Suppose we need the volume per atom of GeBiSb3Te7 (P3m1) to be 31.414 Å³, within 0.050 Å³. We find the biaxial strain in the (0001) plane that achieves this by calculating with rev-vdW-DF2 in VASP 6.6.1 at one setting after another. The calculations can only be run at the following settings: -3.6, -2.4, -1.2 and 0 %.

Our first calculation is at 0 %. The result is 32.054 Å³. The result so far is too high. Since stretching a crystal usually gives it more volume, the next setting should lie on the side that corrects this, so we ran -2.4 %, which gave 31.392 Å³. That is close enough to the target of 31.414 Å³, and no further runs were needed. In total the search took two runs. An interpolation between the runs suggests that about -2.32 % would give exactly 31.414 Å³.